At which biaxial strain in the (001) plane does In5S5Cl (P2_1/m) reach a minimum direct gap of 1.99 eV, within 0.01 eV? We answer that by running HSE06@PBE calculations in GPAW. All structures had already been relaxed with PBE before these calculations. The runs are limited to 0, +0.75, +1.5 and +2.25 %, with nothing in between.

The first run, at +2.25 %, gives 1.93 eV.

Too low on the first try, and that was at the end of the range, so there is nothing further in that direction. We go to +0.75 %, which comes out at 2.03 eV.

A linear estimate based on the last two runs says about +1.35 %. The nearest setting we have is +1.5 %, giving 1.99 eV.

So we're within the tolerance, and that ends the search.

All the runs we just went through are collected below, in the order they were made.

| strain (%) | minimum direct gap (eV) |
|---|---|
| 2.25 | 1.93 |
| 0.75 | 2.03 |
| 1.5 | 1.99 |